Using the unnamed code at the PBE level, we searched for the pressure giving ZrO2 (fluorite) a maximum zone-centre phonon frequency without LO shift of 549 cm⁻¹, within 1 cm⁻¹. The settings open to us are limited to 0, 2, 4 and 6 GPa.

At 6 GPa the result is 569 cm⁻¹. Starting from an extreme setting gave a value above the target. That leaves only the settings on one side, and 2 GPa comes next, at 556 cm⁻¹. A straight line through the last two runs reaches the target at about -0.2 GPa. The nearest available setting is 0 GPa, which gives 549 cm⁻¹. That is within the tolerance of the target, so the search stops here.